**Locating a prescribed density among crystals that contain zirconium**

Of 9 crystals that contain zirconium, one with a density of 5.843 g/cm³, within 0.200 g/cm³, is sought. Each candidate is calculated in turn with MACE-MPA-0 in MACE. The table gives the known mean atomic mass of each candidate.

```json
[
  {"candidate": "ZrHfZn2O6", "structure": "P4/mmm", "mean atomic mass (u)": 49.6},
  {"candidate": "ZrHfO4", "structure": "P2_1/c", "mean atomic mass (u)": 55.6},
  {"candidate": "ZrTa3C4", "structure": "C2/m", "mean atomic mass (u)": 85.3},
  {"candidate": "ZrGe2SnO6", "structure": "Fm-3m", "mean atomic mass (u)": 45.1},
  {"candidate": "ZrTiS4", "structure": "Cmmm", "mean atomic mass (u)": 44.6},
  {"candidate": "ZrTi5O6", "structure": "P-62m", "mean atomic mass (u)": 35.5},
  {"candidate": "Zr3TiN2", "structure": "Amm2", "mean atomic mass (u)": 58.3},
  {"candidate": "ZrNbN2", "structure": "Imma", "mean atomic mass (u)": 53.0},
  {"candidate": "Zr2Si3O10", "structure": "Imm2", "mean atomic mass (u)": 28.4}
]
```

The choice is guided by earlier results for crystals that contain zirconium, in which those with a higher mean atomic mass mostly also have a higher density.

Run 1, ZrHfO4: 7.087 g/cm³.

The result exceeds the target. Next: ZrHfZn2O6, whose mean atomic mass is lower (49.6 u). Result: 5.948 g/cm³.

This crystal is the one sought, and the search ends.